**Searching crystals that contain tungsten for a given longitudinal speed of sound**

The task is to find, among 9 crystals that contain tungsten, one whose longitudinal speed of sound is 6.723 km/s to within 0.090 km/s. Each candidate is calculated separately with r2SCAN in VASP 6.6.1. The mean atomic mass of every candidate is already known and is listed below.

| candidate | structure | mean atomic mass (u) |
|---|---|---|
| WO3 | P6/mmm | 58 |
| LuWO4 | Cmmm | 70 |
| WSiGe | I4mm | 95 |
| Ta2WB6 | R-3m | 68 |
| WS3 | ReO3 type | 70 |
| NbW | Fd-3m | 138 |
| WSO2 | P4/mmm | 62 |
| TaFe2W | Heusler | 119 |
| Nb4W5 | P-3m1 | 143 |

Earlier results for crystals that contain tungsten show that those with a higher mean atomic mass mostly have a lower longitudinal speed of sound. This guides the choice.

Our first choice is WS3, and its longitudinal speed of sound is 5.947 km/s. The result is below the target. We therefore turn to a crystal with a lower mean atomic mass, namely WO3 (58 u), and obtain 7.452 km/s. From a straight line through the two latest results, we expect the target near a mean atomic mass of 64 u. The nearest remaining candidate is WSO2, with 62 u, which gives 7.226 km/s. Since the value is too high, we choose Ta2WB6, whose mean atomic mass is higher, at 68 u. Its result is 6.685 km/s. Its value matches the target of 6.723 km/s within the tolerance, and the search stops after four runs.